Selection of a crystal from crystals of space group R-3m that contain tin by its elastic constant C44

We screen 11 crystals of space group R-3m that contain tin for an elastic constant C44 of 20.12 GPa, allowing 0.90 GPa, with sequential SevenNet-l3i5 calculations in SevenNet. For each candidate, the mean nearest-neighbour distance is known from earlier calculations, as the following table shows.

```
candidate   mean nearest-neighbour distance (Å)
TiSnC2                                    2.259
Li4Zn2SnPb                                2.792
ZnSnTe2                                   2.988
SrSnF4                                    2.519
Sn2SeS3                                   2.630
Co3Cu3Sn2                                 2.547
Li4Cd2SnPb                                2.900
TiSn3S8                                   2.520
Fe3SnPb                                   2.635
Sn2Te3Se                                  2.894
Ni3Cu3Sn2                                 2.549
```

The choice of candidates follows a trend seen in earlier results for crystals of space group R-3m that contain tin. In these, a larger mean nearest-neighbour distance usually comes with a lower elastic constant C44.

1. Our first calculation, for Co3Cu3Sn2, gives 14.80 GPa.
2. Since the result is too low, the next candidate has a smaller mean nearest-neighbour distance. TiSn3S8 (2.520 Å) gives 18.76 GPa.
3. This is too low, so we turn to a crystal with a smaller mean nearest-neighbour distance: SrSnF4, with a mean nearest-neighbour distance of 2.519 Å, gives 28.88 GPa.

After three runs, we close the search without a suitable crystal. To meet the target of 20.12 GPa, the crystal needs a mean nearest-neighbour distance between 2.519 Å and 2.520 Å according to the data and the search rule. No remaining candidate falls in this interval, and TiSn3S8 comes closest at 18.76 GPa.